Which of these 8 crystals that contain aluminium has a shear modulus of 36.13 GPa, within 2.00 GPa? We calculate the shear modulus one candidate at a time with LDA in CP2K.

Here is the formation energy of each candidate, as found in earlier calculations.

| candidate | structure | formation energy (eV/atom) |
|---|---|---|
| Al2InBiAs2 | P3m1 | -0.1840 |
| Al2GaSb2As | Cm | -0.2541 |
| AlCd | R-3m | 0.1154 |
| Al3Cu | P4/mmm | -0.1113 |
| Al4AsP3 | I-42m | -0.6005 |
| Al4P3N | P-43m | -0.7394 |
| Ca3Al | Fm-3m | -0.0644 |
| Al3Sb2As | P3m1 | -0.2621 |

Earlier results for crystals that contain aluminium show that those with a higher formation energy mostly have a lower shear modulus. We use this to choose the next candidate.

First up is Al4P3N, which gives 59.22 GPa. That is too high, so the next pick has a higher formation energy: Al3Sb2As, at -0.2621 eV/atom. It gives 34.89 GPa. So this crystal is the one we were looking for.